### Which strain along [001] under uniaxial stress gives the target minimum direct gap in Ba3HfTi2O9 (Amm2)

Runs in VASP 6.6.1 with rSCAN are used to find the strain along [001] under uniaxial stress at which the minimum direct gap of Ba3HfTi2O9 (Amm2) comes to 2.835 eV, to within 0.020 eV. Crystal structures were relaxed with PBE before these calculations. The choice is restricted to -1, 0, +1 and +2 %.

The search begins at 0 %, which gives 2.902 eV. That is too high, and one run does not show which way to go. A second run at -1 % gives 2.794 eV. No available setting reaches 2.835 eV within the tolerance. The target sits between the neighbouring settings -1 % and 0 %, and a straight line between their results meets it at about -0.6 %. The nearer of the two is -1 %, which gives 2.794 eV.